Setting pressure so that MgZn5O6 (R3) has the wanted band gap

At which pressure does the band gap of MgZn5O6 (R3) reach 1.729 eV, within 0.006 eV? We answer this with AM05+U calculations in VASP 6.6.1. Before these calculations, the structures were relaxed with PBE. Only the settings 0, 2, 4 and 6 GPa are available, so the search is limited to these values.

We start at 0 GPa and get 1.682 eV.

The value from the first run, made at the extreme setting, is too low. With only one direction left, we take 2 GPa next. The result is 1.726 eV.

This is within the tolerance, so the search ends here.